# Searching crystals of space group P-6m2 for a target minimum optical phonon frequency

Among 10 crystals of space group P-6m2, we look for a minimum optical phonon frequency of 124.21 cm⁻¹, give or take 3.00 cm⁻¹. The candidates are calculated one after another using PBEsol in VASP.

From earlier calculations we already know the volume per atom of each candidate:

| candidate | volume per atom (Å³) |
|---|---|
| BaCaO2 | 16.89 |
| Mn2TeSe | 19.64 |
| Mg3ZnS4 | 20.39 |
| SiSn | 26.87 |
| Au2PdSn | 20.22 |
| TiTaCo6 | 11.28 |
| Zr4AlSiN2 | 15.60 |
| NiPtRu2 | 13.16 |
| SrPtSb | 26.17 |
| CoNiRu2 | 11.94 |

Earlier results give us a hint for crystals of space group P-6m2. Those whose volume per atom is larger mostly have a minimum optical phonon frequency that is lower, so we pick candidates with that in mind.

For NiPtRu2, the first candidate, we obtain 110.96 cm⁻¹. That is too low, so the next candidate should have a smaller volume per atom: TiTaCo6, with 11.28 Å³. It gives 122.49 cm⁻¹. That meets the target of 124.21 cm⁻¹, and this crystal is the one we were after.